This search aims to find the strain along [111] under uniaxial stress at which BP (zinc blende) attains a mean nearest-neighbour distance of 1.9710 Å, to within 0.0010 Å, using PBE calculations in ABINIT. Runs were possible at -1.5, 0, +1.5 and +3 % and at no other settings, which limits the question to these points.

The search opens with a run at +1.5 %, which gives 1.9738 Å.

The value so far was too high. Because stretching a crystal usually moves its atoms apart, the next run used -1.5 %, which gave 1.9487 Å.

With the target bracketed by the runs at -1.5 % and +1.5 %, the next calculation at 0 % gives 1.9705 Å.

This lies within the tolerance, so the search ends here.